At which pressure does the density of GaAuSe2 (P3m1) reach 6.958 g/cm³, within 0.020 g/cm³? We answer this with PBE calculations in GPAW. Only the settings 0, 1, 2 and 3 GPa are available for runs.

We start at 0 GPa and obtain 6.556 g/cm³. The value so far is too low. Since pressure raises the density, the next setting is 1 GPa, which gives 6.706 g/cm³. The last two runs, joined by a straight line, point to about 2.7 GPa. The closest setting we can use is 3 GPa, giving 6.947 g/cm³. This is within the tolerance, so the search ends.